Calculations with HSE06 in the unnamed plane-wave code are made for one candidate after another, to find which of 9 crystals of space group P-3m1 has a maximum zone-centre phonon frequency without LO shift of 371.39 cm⁻¹ within 10.00 cm⁻¹. The volume per atom of every candidate is known from previous calculations and is tabulated as follows.

| candidate | volume per atom (Å³) |
|---|---|
| Al3Ir2 | 15.40 |
| Y2S3 | 23.33 |
| Al3Ru2 | 15.13 |
| Zr2VC3 | 11.41 |
| In3Ni2 | 17.60 |
| Al3Co2 | 13.16 |
| Al3Pt2 | 15.90 |
| In3Cu2 | 19.69 |
| Y2O3 | 13.45 |

For crystals of space group P-3m1, previous results indicate that the maximum zone-centre phonon frequency without LO shift is mostly lower where the volume per atom is larger. Candidates are chosen accordingly. The first candidate is In3Ni2, whose maximum zone-centre phonon frequency without LO shift comes out as 207.87 cm⁻¹. This is too low, so a crystal with a smaller volume per atom is taken next: Y2O3, whose volume per atom is 13.45 Å³. It gives 504.40 cm⁻¹. Drawing a straight line through the two latest results gives a volume per atom of about 15.31 Å³. Al3Ir2, with 15.40 Å³, is closest among those left and yields 373.11 cm⁻¹. This crystal fulfils the requirement. No further candidates are examined.